At what pressure does the minimum direct gap of O (C2/m) come to 1.000 eV, within 0.020 eV? To answer this, we ran calculations with r2SCAN+D3(BJ) in VASP at a sequence of settings. Only the settings 0, 1.5, 3, 4.5 and 6 GPa were available for runs, and no values between them have been computed.

A first run at 0 GPa yielded 1.321 eV. Since the first result was too high and had come from a setting at the edge of the range, every remaining candidate lay on a single side of it. The search moved to 1.5 GPa, and this run gave 1.205 eV. A straight line through the last two runs reaches the target at about 4.2 GPa. The nearest available setting is 4.5 GPa, and the run there gave 1.062 eV. A linear estimate from the latest two points places the target at roughly 5.8 GPa, and the run at the nearest setting, 6 GPa, returned 1.009 eV. That is close enough to the target of 1.000 eV, and no further runs were needed.

The runs discussed in this report are summarised below, arranged in the order in which they were performed.

```
pressure (GPa)  minimum direct gap (eV)
0                                 1.321
1.5                               1.205
4.5                               1.062
6                                 1.009
```